The question addressed was which of 9 crystals of space group R-3m attains a minimum direct gap of 5.7 eV, within 0.2 eV. The minimum direct gap was calculated successively for single candidates, using PBE0@PBE with GPAW 26.7.0. The geometries used were obtained from a preceding relaxation with PBE+D3(BJ).

The table below gives the previously known mean atomic mass of each candidate.

```
candidate  mean atomic mass (u)
La2Se3                   102.95
Bi2Te3                   160.15
GaS                       50.89
CdBr2                     90.74
CdCl2                     61.10
CdI2                     122.07
Bi2S3                    102.83
Sb2TeSe2                 105.81
Bi3SbS6                   94.11
```

The selection is guided by earlier results for crystals of space group R-3m, in which a higher mean atomic mass mostly went with a smaller minimum direct gap.

A first calculation for CdBr2 gave 4.8 eV. Since the last result was too low, a candidate with a lower mean atomic mass was taken. For CdCl2 (61.10 u), 5.7 eV was obtained. This crystal meets the tolerance and is recorded as the result of the search, which required two runs.